### Searching crystals of space group P4mm that contain oxygen for a target effective hole mass

Search among 11 crystals of space group P4mm that contain oxygen for an effective hole mass of 0.845 mₑ within 0.020 mₑ, calculating one candidate at a time with LDA in GPAW. Geometries come from an earlier relaxation with rev-vdW-DF2.

From earlier calculations, the candidates have the following band gaps.

| candidate | band gap (eV) |
|---|---|
| PbZrO3 | 2.11 |
| CdSn3O4 | 0.43 |
| Zn2Ge3Sn3O8 | 0.84 |
| CdPb3O4 | 1.27 |
| ZnGe2Sn3O6 | 1.28 |
| PbTiO3 | 1.67 |
| Zn2GePbO4 | 1.14 |
| GePbO2 | 0.98 |
| ZnSn3O4 | 1.18 |
| HfPbO3 | 2.18 |
| GeSnO2 | 0.72 |

Earlier results for crystals of space group P4mm that contain oxygen show that those with a larger band gap mostly have a smaller effective hole mass. This guides the choice.

1. First candidate: CdSn3O4, effective hole mass 0.943 mₑ.
2. This is too high, so a crystal with a larger band gap is taken next: GeSnO2, whose band gap is 0.72 eV. It gives 1.070 mₑ.
3. The result for GeSnO2 goes the wrong way. Band gap does not decide everything. Search goes on. To bring the result down, Zn2GePbO4 was tried, having a larger band gap of 1.14 eV. It gives 0.833 mₑ.

It is within tolerance, so this is the crystal sought.